Selecting from point defects in crystals that contain zirconium by defect formation energy

Sought among 10 point defects in crystals that contain zirconium: a defect formation energy of 10.2 eV, within 0.3 eV. Candidates are calculated one at a time with PET-OMat-S in UPET.

From previous calculations, the candidates have the following outward shifts of the neighbours:

```
candidate,crystal structure,defect,mean outward shift of neighbours (Å)
Zr4CuHg,P4/mmm,"Zr-on-Hg antisite, cell of 24 atoms",-0.005
Zr2CS,P6_3/mmc,"C vacancy, cell of 31 atoms",0.076
ZrCuSiP,P4/nmm,"Si vacancy, cell of 31 atoms",0.007
Zr3Ta2C5,R-3m,"Zr vacancy (site 2 of 2), cell of 29 atoms",0.061
Zr3Sn,Pm-3n,"Sn-on-Zr antisite, cell of 32 atoms",0.016
ZrWBC,R3m,"W-on-Zr antisite, cell of 28 atoms",-0.060
Zr5Al2C3,R-3m,"Al-on-Zr antisite (site 1 of 3), cell of 30 atoms",-0.032
Zr4WC5,R-3m,"Zr vacancy (site 2 of 2), cell of 29 atoms",0.121
Zr2Hf2N3,R3m,"Hf vacancy (3-fold site), cell of 27 atoms",0.048
ZrHfGe2O8,I-4,"Ge vacancy (site 1 of 2), cell of 23 atoms",0.161
```

For point defects in crystals that contain zirconium, earlier results link a larger outward shift of the neighbours mostly to a higher defect formation energy. The choice of candidates follows this.

The Zr vacancy in Zr3Ta2C5 first. Its defect formation energy comes out as 6.2 eV.

Below the target, so a larger outward shift of the neighbours is tried next. The Ge vacancy in ZrHfGe2O8, at 0.161 Å, gives 10.4 eV.

This crystal is the one looked for, and the search ends here.